## Candidate search for a specified longitudinal speed of sound among crystals of space group P3m1

Among 10 crystals of space group P3m1, a crystal with a longitudinal speed of sound of 3.61 km/s, within 0.20 km/s, was sought. Candidates were calculated one after another using PET-MAD-S 1.6 in UPET. Each candidate is listed below with its mean atomic mass, which was known before the search.

```
candidate    mean atomic mass (u)
AlIn2AsP2                      66
Mg4TeSeS2                      46
AlGa2AsN2                      45
AlGaSbP                        62
BaCd2TeC                      100
Al3P2N                         26
CdHgTeS                       118
TaV2Si3C6                      37
Zn3CdTe2Se2                    90
Zn3Cd3Se2S4                    68
```

In earlier results for crystals of space group P3m1, a lower longitudinal speed of sound was mostly found where the mean atomic mass was higher. This trend guided the search.

For the first candidate, CdHgTeS, the calculated longitudinal speed of sound was 3.13 km/s.

Being too low, the value called for a crystal with a lower mean atomic mass. Zn3CdTe2Se2, at 90 u, was chosen and gave 3.72 km/s.

This crystal was accepted as the one sought, which ended the search.